### AlP (zinc blende): setting the band gap by changing the thickness of a film with (110) faces

This search looks for the thickness of a film with (110) faces at which the band gap of AlP (zinc blende) comes to 1.03 eV, within 0.04 eV. Each run uses PBEsol in the unnamed code. Only the values 5.8, 9.7, 13.6 and 17.4 Å can be sampled in the calculations.

At 9.7 Å, the first run gives 0.91 eV.

The value is too low. With one run, the direction is not yet known. A second run at 17.4 Å gives 1.04 eV. The value is within the tolerance. No further runs are needed. The search took two runs.